At which biaxial strain in the (001) plane does the band gap of Li4AlGa3O8 (P1) reach 3.680 eV? A deviation of 0.004 eV is allowed. The runs use PBEsol in VASP 6.6.1. The settings at which a calculation may be performed are restricted to -2.4, -1.2, 0, +1.2 and +2.4 %.

The first run is at 0 %. It gives 3.648 eV.

The value is below the target. The direction is not yet known. A second run at +1.2 % gives 3.619 eV.

A linear estimate puts the target near -1.3 %. The nearest setting available is -1.2 %. There the result is 3.669 eV.

Progress, but not enough. The next run goes further, to -2.4 %. The result is 3.680 eV.

This result is within the tolerance. In total the search used four runs.

The next table gathers the runs. Each row is one run, in the order it was made.

```
strain (%)  band gap (eV)
0                   3.648
1.2                 3.619
-1.2                3.669
-2.4                3.680
```